**Screening point defects in crystals that contain selenium for a target change in volume per atom**

Among 14 point defects in crystals that contain selenium, a crystal with a change in volume per atom of 6.3 %, within 0.1 %, is sought. Each candidate is calculated in turn with r2SCAN+D3(BJ) using GPAW 26.7.0.

Previously calculated values of distance to the site's neighbours are as follows.

```
candidate    crystal structure                      defect  mean distance to neighbours (Å)
W2TeSe2S                  P3m1                       25% P                           2.3819
NbW2MoSe8                 Pmm2  Cl-doped, cell of 24 atoms                           2.4882
TaSe2                 P6_3/mmc                       25% V                           2.5217
In8Se7S                     Pm                    12.5% Cd                           2.6405
Sb2Se3                    Pnma                    8.33% As                           2.6965
TaWSe2S2                 P-6m2  Bi-doped, cell of 24 atoms                           2.9160
WMoTe2Se2                 P3m1   V-doped, cell of 24 atoms                           2.5809
Ga2TeSe                  P-6m2  Sb-doped, cell of 32 atoms                           2.5963
Ga3InTe2Se2               P3m1  As-doped, cell of 32 atoms                           2.4587
HfTiSe2S2                 P3m1  Bi-doped, cell of 24 atoms                           3.0806
In2TeSe                    R3m  Bi-doped, cell of 28 atoms                           2.8699
Sn2SeS3                   P3m1                     16.7% I                           3.0889
Pt3Se5S                     R3                      20% Bi                           2.7192
TaMoSeS3                  P3m1                    16.7% As                           2.5200
```

In earlier results for point defects in crystals that contain selenium, the change in volume per atom is mostly larger when the distance to the site's neighbours is larger. This relation is used to select the next candidate.

The search starts with Pt3Se5S with 20% Bi, which gives 1.9 %. The value lies below the target, so Sn2SeS3 with 16.7% I, whose distance to the site's neighbours is larger at 3.0889 Å, is calculated next. It gives 6.3 %. The result agrees with the target of 6.3 % within the tolerance. The search ends with this crystal.